For Mo4Se3S5 (Pm), the share of Se replaced by Te is sought at which the formation energy equals -0.8089 eV/atom within 0.0100 eV/atom. The search uses PBE+D3(BJ) as implemented in VASP. The available runs are restricted to 0, 33.3, 66.7 and 100 %.

Run one is made at 100 % and gives -0.6781 eV/atom. Next is 33.3 %, which gives -0.8113 eV/atom. It was chosen because the first run, at an extreme of the range, gave a value above the target, so only one side of the range was left to search. That lies within tolerance of the target of -0.8089 eV/atom, and the search stops after two runs. By interpolation between the calculated points, the value would equal -0.8089 eV/atom at roughly 34.5 %.